Searching crystals that contain oxygen for a chosen band gap

Which of 9 crystals that contain oxygen has a band gap of 3.8 eV, within 0.1 eV? The band gap is calculated with PW91 in FLEUR, one candidate at a time. The crystal structures were relaxed beforehand with PBEsol.

We already know the mean atomic mass of all candidates. Here it is:

```
candidate  structure  mean atomic mass (u)
YAlO3         I4/mcm                    33
SrTi2SnO6     P4/mmm                    40
CdNi3O4        Pm-3m                    44
MgHgO2          P3m1                    64
LaAlO3          R-3c                    43
ScGa2InO6         R3                    40
Bi2SeCl2O      P-4m2                    97
MgHg3O4         P3m1                    86
Hf2NbSnO8       Amm2                    58
```

Earlier results for crystals that contain oxygen show a pattern. Those with a higher mean atomic mass mostly have a smaller band gap. That helps steer the search.

Starting with ScGa2InO6, we get 2.9 eV. The result is too low. The next pick is YAlO3, with a lower mean atomic mass of 33 u. It returns 3.7 eV. This crystal matches 3.8 eV closely enough. The search is over.